Aim: find the share of Cs replaced by K at which Cs3ScV2O8 (P-3m1) has a volume per atom of 15.8 Å³ (tolerance 0.1 Å³). Method: PBE, run in Quantum ESPRESSO. The available settings are 0, 33.3, 66.7 and 100 %. No runs are possible between or beyond them.

Starting at 33.3 % gives 17.8 Å³. Since the value is too high and one run cannot show the trend, a run at 0 % follows. It gives 18.6 Å³.

Since the last step went away from the target, the next run is at 66.7 %, on the other side. It gives 16.6 Å³. From a linear estimate the target lies at about 93 %. The run at 100 %, as near as is available, gives 15.8 Å³. Target reached: 100 % gives 15.8 Å³. Search finished after four runs.